### Screening films with (110) faces that contain oxygen for a target band gap

Using PBEsol in GPAW 26.7.0, the band gap is calculated for candidates from 15 films with (110) faces that contain oxygen in turn until one lies within 0.10 eV of 3.24 eV. The mean nearest-neighbour distance of each candidate is known from earlier calculations and is listed below.

```
candidate       crystal structure                    film  mean nearest-neighbour distance (Å)
Nb2O5(110)                   C2/m                  11.0 Å                               1.8243
YAsO4(110)               I4_1/amd                   5.0 Å                               1.8036
CaSO4(110)                  F-43m                   6.0 Å                               1.6053
NaNO2(110)                   Imm2                   8.9 Å                               1.5496
Lu2Si2O7(110)                C2/m                   5.3 Å                               1.7340
Mg2ZnHgO4(110)                  –  8 Å, Hg at the surface                               2.0881
Ge2N2O(110)                Cmc2_1                   4.9 Å                               1.7761
GeO2(110)                   I-42d                   9.0 Å                               1.7392
Ba2CaMoO6(110)              Fm-3m                   8.9 Å                               2.1087
LaSO(110)                    Cmce                   8.0 Å                               2.1963
ZnO(110)              zinc blende                   8.1 Å                               1.9163
TaBiO4(110)              I4_1/amd                   5.3 Å                               1.9108
TaAlO4(110)                I4_1md                   4.6 Å                               1.8416
Sc2Si2O7(110)                C2/m                  15.2 Å                               1.7179
SnSiO4(110)                C222_1                  15.3 Å                               1.6976
```

The candidates are films with (110) faces that contain oxygen. For such films with (110) faces that contain oxygen, earlier results link a larger mean nearest-neighbour distance with a smaller band gap in most cases. The choice relies on this link. CaSO4(110) is calculated first and gives 5.27 eV. The result is too high, so the next candidate has a larger mean nearest-neighbour distance: TaBiO4(110), at 1.9108 Å. It gives 3.13 eV. To bring the value up, TaAlO4(110) is calculated next, with a smaller mean nearest-neighbour distance of 1.8416 Å. It yields 3.94 eV. Result of the search: no match. To meet the target of 3.24 eV, the wanted crystal should have a mean nearest-neighbour distance between 1.8416 Å and 1.9108 Å, judging from the computed values and the rule used to choose candidates. No untried candidate lies in this range. The best result was 3.13 eV, for TaBiO4(110).